## Crystals that contain selenium screened for minimum direct gap

Among 10 crystals that contain selenium, the target is a minimum direct gap of 1.479 eV to within 0.090 eV. Calculations use PBEsol in Quantum ESPRESSO and treat one candidate at a time.

Earlier calculations already provide the formation energy for each candidate. These values are:

| candidate | structure | formation energy (eV/atom) |
|---|---|---|
| ScAuSe2 | R-3m | -0.974 |
| Mg3Te2Se | I-4m2 | -0.937 |
| MgSe | rock salt | -1.261 |
| AlInCu2Se4 | I-4 | -0.497 |
| Zn5Se2S3 | Cm | -0.748 |
| Ge2PbTe2Se | P3m1 | -0.225 |
| Mg3SeS2 | I-4m2 | -1.345 |
| MgBeSe2 | R-3m | -0.752 |
| Na3CaBiSe4 | P-43m | -0.808 |
| Pb7Se3S4 | R3m | -0.552 |

Earlier results show a trend for crystals that contain selenium. Those whose formation energy is higher mostly have a smaller minimum direct gap, and this guides the selection. The search begins with AlInCu2Se4, which gives 0.248 eV. Since the value is below the target, the next candidate has a lower formation energy: Mg3Te2Se at -0.937 eV/atom, giving 2.083 eV. From a straight line through the last two points, the target lies at a formation energy of about -0.792 eV/atom, so Na3CaBiSe4, the nearest remaining candidate at -0.808 eV/atom, is next and gives 1.956 eV. Since the value is above the target, the next candidate has a higher formation energy: Pb7Se3S4 at -0.552 eV/atom, giving 0.174 eV. A linear estimate from the last two results points to a formation energy near -0.739 eV/atom. The closest remaining candidate is Zn5Se2S3, at -0.748 eV/atom, with 1.469 eV. This crystal meets the target of 1.479 eV, and the search stops here.